### Crystals of space group R3: search for a prescribed mean nearest-neighbour distance

This section describes a search among 13 crystals of space group R3 for one whose mean nearest-neighbour distance equals 2.360 Å, within 0.020 Å. Each candidate is calculated individually with WC in SIESTA 5.4.2. The table below gives the known mean atomic mass of every candidate.

\begin{tabular}{lr}
\hline
candidate & mean atomic mass (u) \\
\hline
ScAlGa2O6 & 30.7 \\
La5YO9 & 61.8 \\
AlGa3O6 & 33.2 \\
Ti2FeRuO6 & 34.9 \\
HfZn2SnO6 & 52.4 \\
Co3PdSi4 & 49.4 \\
Li2ZnCdF6 & 30.6 \\
InAg4Bi & 125.9 \\
AlFeBi2O6 & 59.7 \\
ScGa2InO6 & 39.5 \\
TiFeRuBiO6 & 51.0 \\
Zn4CdCuO6 & 44.5 \\
NaLiBi2O6 & 54.4 \\
\hline
\end{tabular}

The selection of candidates is guided by earlier results for crystals of space group R3, in which a higher mean atomic mass mostly goes with a larger mean nearest-neighbour distance. Starting with NaLiBi2O6, the result obtained is 2.159 Å. Being below the target, this result points to a crystal with a higher mean atomic mass. La5YO9, whose mean atomic mass is 61.8 u, gives 2.362 Å. This crystal is therefore the one sought, and the search ends after two runs.